Tuning the uniaxial stress of Al2Cu (I4/mmm) by strain along [100] under uniaxial stress

For Al2Cu (I4/mmm), the question is which strain along [100] under uniaxial stress gives a uniaxial stress of -2.9 GPa within 0.3 GPa. Each run is a PBE calculation in CP2K. Calculations are available only at -2, -1, +1 and +2 %.

The first run, at +2 %, gives 2.6 GPa. The current result is too high, and more stretching needs more tensile stress. The search therefore moves to -1 %. This gives -1.4 GPa.

The last two results, joined by a straight line, point to about -2.1 %. At -2 %, the nearest setting, the result is -3.0 GPa. This satisfies the tolerance. No more settings are tried.